**Control of lattice parameter c in ZrTiPb2O6 (P4/mmm) by pressure**

At what pressure does the lattice parameter c of ZrTiPb2O6 (P4/mmm) reach 4.0234 Å, within 0.0030 Å? Calculations with PBEsol in the unnamed plane-wave code are used to answer this. Calculations are available only at 0, 2.5, 5 and 7.5 GPa.

We start at 7.5 GPa, which gives 4.0048 Å.

Given that pressure usually shortens the lattice parameters and that the present value is too low, the next run uses 2.5 GPa. Its result is 4.0394 Å.

Drawing a straight line through the last two results gives about 4.8 GPa for the target. We use 5 GPa, the nearest available setting, and obtain 4.0216 Å.

The target is reached at 5 GPa, where the value is 4.0216 Å. In total, three runs were made.